What biaxial strain in the (0001) plane brings the density of HfTi4V2N7 (R3m) to 7.153 g/cm³? We accept anything within 0.009 g/cm³ and find it with PET-OMat-S calculations in UPET. The settings we can run are -2.25, -1.5, -0.75 and 0 %, and those are the only ones available to us.

At -1.5 %, our first calculation comes out at 7.097 g/cm³. The value so far is too low. We know that stretching a crystal usually lowers its density, so the next setting should be on the side this points to. That is -2.25 %, and it gives 7.156 g/cm³. That falls within the tolerance, so we are done. An interpolation between the runs suggests that exactly 7.153 g/cm³ is reached at about -2.212 %.